Runs at different values of the biaxial strain in the (0001) plane were performed with rVV10 in the unnamed code in order to bring the maximum zone-centre phonon frequency without LO shift of SnS2 (R-3m) to 324.1 cm⁻¹, within 1.0 cm⁻¹. Runs can be carried out at -1.6, -0.8, 0, +0.8 and +1.6 % and at no other settings.

The initial run is performed at 0 % and gives 329.9 cm⁻¹. With the value too high and the direction of change not yet known, a second setting, -0.8 %, is tried. This gives 335.5 cm⁻¹. Assuming a linear dependence between the last two points, the target would be reached at about +0.83 %. At +0.8 %, the nearest setting available, 324.2 cm⁻¹ is obtained. The target value, 324.1 cm⁻¹, is thus reached within the tolerance, and the search was stopped.